The question was at which biaxial strain in the (0001) plane the minimum direct gap of SiC (P-6m2) reached 1.842 eV, within 0.010 eV. It was answered with LDA calculations in VASP 6.6.1. Runs were available for -1.5, -1, -0.5 and 0 %, and only for these.

The run at 0 % came first and yielded 1.773 eV.

The value from the first run was too low. That run had used an extreme setting, so all remaining settings lay on one side of it, and −1 % came next, giving 1.871 eV.

Taking a straight line through the previous two runs, the target lay at about −0.70 %. −0.5 % was the nearest setting available and gave 1.822 eV.

Neither −1 % nor −0.5 % gave a result within the tolerance, although the target of 1.842 eV lay between their results and no available setting lay between them. The closest result was 1.822 eV, for −0.5 %. A straight line between the two results reached the target at about −0.70 %.